I want to find which of 11 crystals that contain gallium has a minimum direct gap of 1.29 eV, within 0.09 eV. I calculate the minimum direct gap for one candidate at a time with WC in SIESTA. All geometries come from an earlier relaxation with r2SCAN. The mean atomic mass is already known for every candidate and is listed below.

```json
[
  {"candidate": "GaInO3 (R3c)", "mean atomic mass (u)": 47},
  {"candidate": "Ga2In2AsP3 (R3m)", "mean atomic mass (u)": 67},
  {"candidate": "Y2AlGa3N6 (Cm)", "mean atomic mass (u)": 42},
  {"candidate": "GaAlN2 (P3m1)", "mean atomic mass (u)": 31},
  {"candidate": "Al3GaO6 (R-3)", "mean atomic mass (u)": 25},
  {"candidate": "Sc3Ga2InN6 (P3m1)", "mean atomic mass (u)": 39},
  {"candidate": "Ga3SbN4 (Cm)", "mean atomic mass (u)": 48},
  {"candidate": "Ga2O3 (R-3c)", "mean atomic mass (u)": 37},
  {"candidate": "Al2GaIn2P5 (R3m)", "mean atomic mass (u)": 51},
  {"candidate": "AlGa2As3 (P3m1)", "mean atomic mass (u)": 65},
  {"candidate": "Al2Ga3InP6 (Cm)", "mean atomic mass (u)": 47}
]
```

For crystals that contain gallium, earlier results suggest that when the mean atomic mass is higher, the minimum direct gap is mostly smaller. That guides my next pick.

1. First run: Ga2In2AsP3, with a minimum direct gap of 0.27 eV.
2. To bring the value up I chose Al2GaIn2P5, whose mean atomic mass of 51 u is lower. Its result is 1.15 eV.
3. Linear estimate: mean atomic mass about 48 u. Nearest remaining: Ga3SbN4, 48 u. Result: 1.25 eV.

Good enough: this crystal meets the target, and it took three runs.